At which biaxial strain in the (0001) plane does the minimum direct gap of InS (P-6m2) reach 1.33 eV, within 0.04 eV? This is answered here by calculations with B3PW91 in PySCF 2.15.1. Before these calculations, all structures were relaxed with PBE+D3(BJ). For reference, the available settings are -1.5, 0, +1.5 and +3 %, and no others.

Starting at 0 %, the calculation gives 1.88 eV. This is too high. One run does not show which way to go, so a second run is made at +3 %. It gives 1.30 eV.

This falls within the tolerance, so the search is complete. An interpolation between the runs places an exact value of 1.33 eV at roughly +2.84 %.